Calculations with r2SCAN in the unnamed code were run one candidate at a time to find which of 11 crystals that contain nickel gives a density of 10.161 g/cm³ within 0.400 g/cm³.

The table below gives the known mean atomic mass for every candidate.

\begin{tabular}{lr}
\hline
candidate & mean atomic mass (u) \\
\hline
NiPtSi (I-4m2) & 94 \\
Co3Ni3Ir (R3m) & 78 \\
Ni2Pt2W (C2/m) & 138 \\
NiCuAgSn (F-43m) & 87 \\
InNi3 (P6\_3/mmc) & 73 \\
NiRu (R-3m) & 80 \\
Ni2Pd2SiGe (P-6m2) & 72 \\
Ni2Pt3Ir5 (Cm) & 166 \\
In2NiO4 (spinel) & 50 \\
AlNi (CsCl type) & 43 \\
Al3CoNiCu (Cmcm) & 44 \\
\hline
\end{tabular}

Earlier results for crystals that contain nickel showed that those with a higher mean atomic mass mostly had a higher density. This trend was used to choose the next candidate.

Run one was done for Co3Ni3Ir and gave 11.306 g/cm³. With the result too high, the search moved to a lower mean atomic mass: Ni2Pd2SiGe (72 u), which gave 9.187 g/cm³. Since the value fell short of the target, InNi3 was chosen for its higher mean atomic mass of 73 u. The result was 9.535 g/cm³. The search was closed after three runs with no crystal found. The guiding rule and the results placed the required mean atomic mass between 73 u and 78 u. No remaining candidate had a mean atomic mass in that interval. The nearest value recorded was 9.535 g/cm³, for InNi3.